At what strain along [001] under uniaxial stress does the volume per atom of LaScPbO4 (I4mm) reach 15.18 Å³, to within 0.01 Å³? This question is addressed here by calculations with SevenNet-0 in SevenNet. The set of settings at which calculations were possible is limited to -1.5, 0, +1.5 and +3 %.

The first calculation, at 0 %, gives 15.22 Å³.

The value obtained so far is too high. Since stretching a crystal usually gives it more volume, the next run uses −1.5 %, which gives 15.18 Å³.

The result is therefore within the tolerance, and the search concludes.